**Screening crystals of two elements by maximum zone-centre phonon frequency without LO shift**

The aim is to find, among 11 crystals of two elements, a crystal whose maximum zone-centre phonon frequency without LO shift comes to 160.44 cm⁻¹ within 10.00 cm⁻¹. The maximum zone-centre phonon frequency without LO shift of one candidate at a time is calculated with rev-vdW-DF2 in CP2K. For each candidate, the mean nearest-neighbour distance is already available from earlier calculations and is collected in the table that follows.

| candidate | mean nearest-neighbour distance (Å) |
|---|---|
| HfS3 (P2_1/m) | 2.342 |
| ZrAg (P4/nmm) | 2.915 |
| TaW3 (Cmmm) | 2.740 |
| Bi2Se3 (R-3m) | 2.949 |
| NbAs (I4_1md) | 2.640 |
| TaPt2 (I4/mmm) | 2.746 |
| CdHg2 (I4/mmm) | 3.177 |
| IrSe2 (rutile) | 2.470 |
| Ge3C (R3m) | 2.156 |
| GaRu (CsCl type) | 2.622 |
| HfRh3 (Cu3Au type) | 2.779 |

The choice of candidates followed a trend seen in earlier results for crystals of two elements, where a larger mean nearest-neighbour distance mostly comes with a lower maximum zone-centre phonon frequency without LO shift. For HfS3, the first crystal tried, the result is 496.17 cm⁻¹. Since the value lies above the target, the search moves to a larger mean nearest-neighbour distance and takes Bi2Se3 (2.949 Å), which yields 175.01 cm⁻¹. Being above the target, this calls for a larger mean nearest-neighbour distance. The next candidate is therefore CdHg2, whose mean nearest-neighbour distance of 3.177 Å leads to 83.23 cm⁻¹. For this search, the expected mean nearest-neighbour distance lay between 2.949 Å and 3.177 Å, as indicated by the results so far and by the rule used to choose candidates. Since no untried candidate has a mean nearest-neighbour distance in that window, the search was ended there. The closest value came from Bi2Se3, at 175.01 cm⁻¹.